### Search over strain along [001] under uniaxial stress for a target band gap in GeSn2N4 (P2_1/m)

Objective: a band gap of 0.919 eV ± 0.008 eV for GeSn2N4 (P2_1/m), reached by adjusting the strain along [001] under uniaxial stress. Method: r2SCAN, run in VASP 6.6.1. The search is confined to -1.5, 0, +1.5 and +3 %, since runs are possible at these settings only.

The initial calculation is made at 0 % and returns 0.979 eV. The result lies above the target. A second run at -1.5 % is made to find the direction and yields 1.019 eV. Wrong direction. Going back past the earlier setting to +1.5 % gives 0.925 eV. The search ends here, since the result is close enough to the target. Total: three runs.